Finding the pressure that gives La2H2C (I-4m2) a chosen change in volume per atom

Aim of this experiment: find the pressure that brings the change in volume per atom of La2H2C (I-4m2) to -14.37 % (tolerance 0.70 %). Method: SevenNet-l3i5+D3(BJ), as implemented in SevenNet 0.13.0. For this question, only the settings 2, 4, 6 and 8 GPa are open to us in the runs.

At 6 GPa, the first calculation gives -18.99 %. This is too low, and one point alone does not tell us which way to move. The second run, at 8 GPa, gives -22.68 %. A straight line through the two latest points gives about 3.5 GPa. We run the nearest available setting, 4 GPa, and get -14.07 %. That is close enough to the target, and no further run is needed.